Among 12 crystals of space group I-4m2, the search looks for one whose maximum zone-centre phonon frequency without LO shift comes to 279.1 cm⁻¹, give or take 20.0 cm⁻¹, calculating candidates one by one with PBEsol in VASP. Earlier calculations already provide the bulk modulus of each candidate, listed in the table below.

```
candidate  bulk modulus (GPa)
ZnCd2Te3                   44
Si3GeSn2                   67
AlSnBrN2                  120
Ga2InN3                   167
Mg3Hg2Te5                  38
Si2PbC3                   175
AlIn4Sb5                   44
Ga2InP3                    78
MgScS2I                    53
YFeNiSi2                  155
VWC                       248
TiAl2Ag                   114
```

Past results for crystals of space group I-4m2 suggest that a higher bulk modulus mostly comes with a higher maximum zone-centre phonon frequency without LO shift. The search leans on that tendency when picking candidates.

1. For Si2PbC3, the first crystal tried, the result is 746.8 cm⁻¹.
2. The value lies above the target. A lower bulk modulus is needed, and Mg3Hg2Te5, with 38 GPa, gives 274.2 cm⁻¹.

That is within the tolerance, so this crystal is the one the search was looking for, found after two runs.